The aim was to identify which of 13 crystals that contain gallium had an elastic constant C11 of 172.40 GPa within 10.00 GPa. Candidates were calculated one after the other with r2SCAN in the unnamed plane-wave code. Earlier calculations had provided the formation energy for every candidate, as summarised in the following table.

| candidate | formation energy (eV/atom) |
|---|---|
| YGa2N3 (P-3m1) | -0.63 |
| AlGaInN3 (P6_3mc) | -0.69 |
| AlGa3P4 (P-4m2) | -0.58 |
| YGaO3 (P6_3cm) | -3.00 |
| AlGa3Sb4 (P-4m2) | -0.24 |
| LiGa2Rh (Heusler) | -0.58 |
| MgGaInTe4 (I-4) | -0.62 |
| YGaN2 (P4/mmm) | -0.79 |
| Sc2AlGaO6 (R3) | -3.20 |
| TaGa3 (I4/mmm) | -0.20 |
| GaAgTe2 (I-42d) | -0.34 |
| GaAlN2 (P3m1) | -1.14 |
| GaBO3 (R-3c) | -2.34 |

Candidates were chosen according to earlier findings for crystals that contain gallium, in which a higher formation energy mostly accompanied a lower elastic constant C11.

1. For AlGa3Sb4, calculated first, the elastic constant C11 came out as 105.59 GPa.
2. The result fell short of the target, so a candidate with a lower formation energy was calculated next. For YGaN2, with -0.79 eV/atom, the result was 336.14 GPa.
3. From a straight line through the two latest results, the target was expected near a formation energy of -0.40 eV/atom. We therefore calculated GaAgTe2, with -0.34 eV/atom, and obtained 62.69 GPa.
4. To raise the result, we selected AlGaInN3, whose formation energy of -0.69 eV/atom was lower, and obtained 298.84 GPa.
5. The result exceeded the target, so a candidate with a higher formation energy was calculated next. For AlGa3P4, with -0.58 eV/atom, the result was 173.52 GPa.

This value fell within the tolerance, so the crystal was accepted and the search was concluded.